Calculations with PBE+D3(BJ) in CP2K are used to find the share of Li replaced by Na that gives LiF (rock salt) a volume per atom of 11.0 Å³, with a tolerance of 0.2 Å³. Runs are available at 0, 33.3, 66.7 and 100 % and at no intermediate or further settings.

At 0 %, the first calculation gives 8.1 Å³. The first run used a setting at one end of the available range, and the result was too low. Only settings on one side are therefore left, and 33.3 % was run next. It gave 9.7 Å³. A linear estimate based on the last two runs gives 60 %. This is rounded to the nearest available setting, 66.7 %, which gives 11.1 Å³. The result is within the tolerance, which ends the search. In total, three runs were needed.